The task is to find the biaxial strain in the (0001) plane at which the density of GeC (P3m1) reaches 6.09 g/cm³, within 0.03 g/cm³. We answer it with PBEsol calculations in the unnamed plane-wave code. Calculations are available only at -4.5, -3, -1.5 and 0 %, so the answer has to be chosen from among these settings.

A first calculation at −4.5 % yields 6.41 g/cm³. We know that stretching a crystal usually lowers its density. With the value so far too high, this tells us to continue with −3 %, and that run yields 6.24 g/cm³. A straight line through the last two runs reaches the target at about −1.7 %. The nearest available setting is −1.5 %, which gives 6.07 g/cm³. That is close enough to the target, and the search is complete after three runs.

For reference, all of these runs are collected in the following table in the order they were made.

```
strain (%)  density (g/cm³)
−4.5                   6.41
−3                     6.24
−1.5                   6.07
```